# Finding the strain along [001] under uniaxial stress that gives LiZnP (half-Heusler) a target volume per atom

Goal: a volume per atom of 14.95 Å³ (tolerance 0.01 Å³) for LiZnP (half-Heusler), by adjusting the strain along [001] under uniaxial stress. Method: r2SCAN+D3(BJ) in VASP 6.6.1. I can only run calculations at the following settings: -1.5, -1, -0.5 and 0 %.

I started at 0 % and obtained 15.08 Å³. At this point the result is too high. I know that stretching a crystal usually gives it more volume, so the next setting to try is −0.5 %. It gave 15.04 Å³. From a straight line through the last two runs I expected the target near −1.62 %. The run at −1.5 %, the nearest setting, gave 14.95 Å³. The result lies within the tolerance of the target, so no further runs are needed.

Below I list the complete set of runs described so far, ordered as they were made.

```
strain (%)  volume per atom (Å³)
0                          15.08
−0.5                       15.04
−1.5                       14.95
```